Finding the pressure that gives TiTaO4 (P-4m2) a chosen change in volume per atom

The question: at which pressure does the change in volume per atom of TiTaO4 (P-4m2) reach -5.85 %, within 0.30 %? Calculations with PBEsol in VASP 6.6.1 answer it. Runs are available only at 4, 8, 12 and 16 GPa.

We begin at 4 GPa. The result is -2.02 %. The first run used an extreme setting. Its value is too high. Only settings on one side remain. The next run uses 12 GPa. It gives -5.34 %. The last step helped but fell short. Going on to 16 GPa gives -6.76 %. The target of -5.85 % is bracketed by 12 GPa and 16 GPa. There is no setting between these two. Neither result is within the tolerance. We report 12 GPa as closest, with -5.34 %. A straight line between the two results hits the target at roughly 13.4 GPa.